To find which of 11 crystals that contain gallium reaches a band gap of 1.706 eV, to within 0.100 eV, the candidates go through RPBE calculations in SIESTA 5.4.2 one at a time. The atomic positions and cell shapes were taken from PBEsol relaxations done beforehand. The mean atomic mass of every candidate is already known and listed below.

```
candidate	structure	mean atomic mass (u)
Al5GaAs6	P3m1	55
GaHgTe2	R-3m	131
ScGaBi2O6	R3	63
GaAgTe2	R-3m	108
ScGaInN3	P3m1	45
AlGaIn2O6	R3	42
Al5GaN6	P3m1	24
NbGaO4	Cmmm	38
Ga2SbP3	I-4m2	59
Ti6GaAs	P-6m2	54
Al5GaP6	P3m1	33
```

A pattern from earlier results for crystals that contain gallium helps here: those whose mean atomic mass is higher mostly have a band gap that is smaller.

The first candidate is Al5GaP6, with a band gap of 1.826 eV. That is too high, so the next candidate should have a higher mean atomic mass: AlGaIn2O6, at 42 u. It gives 2.299 eV. Contrary to the rule of thumb, AlGaIn2O6 lands further from the target, a sign that mean atomic mass alone does not decide the outcome. We go on. Since the result is too high, the search turns to Al5GaAs6, whose mean atomic mass is higher at 55 u. Its result is 1.468 eV. A linear estimate from the last two results points to a mean atomic mass near 51 u. The closest remaining candidate is Ti6GaAs, with 54 u, and its result is 0.000 eV. The value for Ti6GaAs moves the wrong way, showing that more than mean atomic mass matters. The search carries on. Since the result is too low, the search turns to ScGaInN3, whose mean atomic mass is lower at 45 u. Its result is 1.687 eV. This crystal meets the target, and the search stops here.